**Finding the pressure at which GaInTe2 (I222) has the desired mean nearest-neighbour distance**

This search concerns GaInTe2 (I222): which pressure brings its mean nearest-neighbour distance to 2.886 Å, within 0.003 Å? Each run is a calculation with r2SCAN in VASP. Only the settings 0, 1, 2, 3 and 4 GPa are available for runs.

The first run, at 1 GPa, gives 2.871 Å. The value obtained is too low. Physically, pressure usually brings the atoms closer together. The search accordingly proceeds to 0 GPa, with a result of 2.886 Å. This is within the tolerance, and the search ends here.